Which of 8 crystals that contain tellurium has an effective electron mass of 0.11 mₑ, within 0.01 mₑ? The effective electron mass is calculated with LDA in SIESTA, one candidate at a time. For each candidate, the minimum direct gap from earlier calculations is as follows.

\begin{tabular}{lrr}
\hline
candidate & structure & minimum direct gap (eV) \\
\hline
LiAl2AgTe4 & I-4 & 1.96 \\
Mg2CdHg2Te5 & I-4m2 & 0.64 \\
Sc2Te2Se & R3m & 0.97 \\
Zn3Te2Se & Imm2 & 1.10 \\
Zn6Te5S & P31m & 1.16 \\
Zn3Cd3Te5S & Cm & 0.67 \\
Mg5TeSe4 & I-4m2 & 2.11 \\
CdTe & wurtzite & 0.74 \\
\hline
\end{tabular}

For crystals that contain tellurium, earlier results link a larger minimum direct gap mostly to a larger effective electron mass. The search uses this to choose candidates.

For Zn3Te2Se, the first candidate, the effective electron mass is 0.08 mₑ.

Too low. Next is Zn6Te5S, whose minimum direct gap is larger at 1.16 eV, giving 0.11 mₑ.

With the result inside the tolerance of the target, this crystal is the one sought. The search took two runs.